Runs with r2SCAN in VASP are to find the pressure at which the volume per atom of Co2Pt3Si10 (I4/mmm) is 13.990 Å³, within 0.020 Å³. Only 0, 1.5, 3, 4.5 and 6 GPa are available as settings.

The first setting, 4.5 GPa, gives 14.095 Å³.
Because pressure lowers the volume per atom and the current value is too high, 6 GPa is tried next. It gives 13.992 Å³.
That meets the target of 13.990 Å³ within tolerance after two runs. Search complete.